Adjustment of biaxial strain in the (110) plane for a prescribed mean nearest-neighbour distance of AlBN2 (P-4m2)

At which biaxial strain in the (110) plane does the mean nearest-neighbour distance of AlBN2 (P-4m2) reach 1.728 Å, within 0.002 Å? This is determined by calculations with PET-OMat-S in UPET. No settings other than -3, -1.5, 0, +1.5 and +3 % were considered in the calculations.

The first run, at 0 %, gives 1.719 Å. The next run used +1.5 %, which gave 1.729 Å. This setting was chosen on the side indicated by physics, since stretching a crystal usually moves its atoms apart and the preceding value was too low. The target 1.728 Å is thereby reached within the tolerance, and no further runs were made. By interpolation between the runs, a value of exactly 1.728 Å corresponds to about +1.35 %.